Let us find the biaxial strain in the (001) plane at which Y2ZnRh (P4/mmm) reaches a minimum optical phonon frequency of 83.2 cm⁻¹, to within 1.0 cm⁻¹. We try settings one at a time, calculating each with MACE at the MACE-MPA-0 level. The available settings are limited to -3, -1.5, 0, +1.5 and +3 %.

We start at +1.5 %. The result is 75.0 cm⁻¹.

Since the result is too low and one point says nothing about the trend, we also try +3 %. This gives 65.4 cm⁻¹.

The last two runs define a straight line that meets the target at around +0.2 %. At 0 %, the closest setting, we get 80.7 cm⁻¹.

The direction was right, so we continue further, to -1.5 %. The result is 83.3 cm⁻¹.

We are within the tolerance now, and the search stops.

An interpolation between the runs shows that exactly 83.2 cm⁻¹ would come at about -1.44 %.